Finding the biaxial strain in the (010) plane at which In4Au (Ccce) reaches a wanted density

The task is to find the biaxial strain in the (010) plane that brings the density of In4Au (Ccce) to 8.960 g/cm³ within 0.010 g/cm³. I use PBEsol in GPAW 26.7.0 for each run. For the calculations, I am limited to -2, -1, 0, +1 and +2 %.

I start at -2 %, which gives 9.189 g/cm³. The result is too high. I know that stretching a crystal usually lowers its density, so the next setting is -1 %. It gives 9.155 g/cm³. Still not far enough. I move on to +1 % and obtain 9.000 g/cm³.

The result improved but is not there yet, so I continue in the same direction to +2 %, finding 8.957 g/cm³. The result lies within the tolerance, and I end the search. Interpolating between the runs, I would expect exactly 8.960 g/cm³ at about +1.93 %.